Screening crystals that contain barium for a target mean nearest-neighbour distance

This section reports on a search among 17 crystals that contain barium for one with a mean nearest-neighbour distance of 2.7014 Å, with a tolerance of 0.0400 Å. Each candidate is calculated in turn with PBE in Quantum ESPRESSO. The mean atomic mass of each candidate is already known and is listed in the following table.

| candidate | mean atomic mass (u) |
|---|---|
| Ba7CaZr8O24 (Pm-3m) | 53 |
| Ba2ScTaS6 (R-3) | 69 |
| BaCaTi2O6 (I4mm) | 37 |
| BaPtSb3 (I4mm) | 140 |
| Ba2SO5 (C2/m) | 48 |
| BaSr3O4 (Pm-3m) | 58 |
| Ba3SrSc2Nb2O12 (P4mm) | 48 |
| Ba3SrI4F4 (I4mm) | 90 |
| Ba2BrN (R-3m) | 92 |
| BaTiAl2O6 (R-3) | 34 |
| BaVS3 (P6_3/mmc) | 57 |
| Ba2ZnBi2 (Ibam) | 152 |
| BaHCl (P4/nmm) | 58 |
| BaInF3 (cubic perovskite) | 62 |
| BaSrHf2S6 (P-6m2) | 77 |
| Ba3CaS4 (Pm-3m) | 73 |
| BaSrIrO4 (I4mm) | 69 |

For crystals that contain barium, a higher mean atomic mass has mostly been accompanied by a larger mean nearest-neighbour distance in earlier results. This relation is used to direct the search.

The search started from Ba2SO5, for which the calculated mean nearest-neighbour distance is 1.8589 Å.

Since the value falls short of the target, the next candidate was chosen with a higher mean atomic mass. This is Ba2BrN, at 92 u, and the result was 2.9854 Å.

A linear estimate from the last two results suggests a mean atomic mass of roughly 81 u. The closest remaining candidate is BaSrHf2S6, with 77 u, whose calculation yielded 2.7173 Å.

This crystal meets the requirement, and the search is accordingly closed.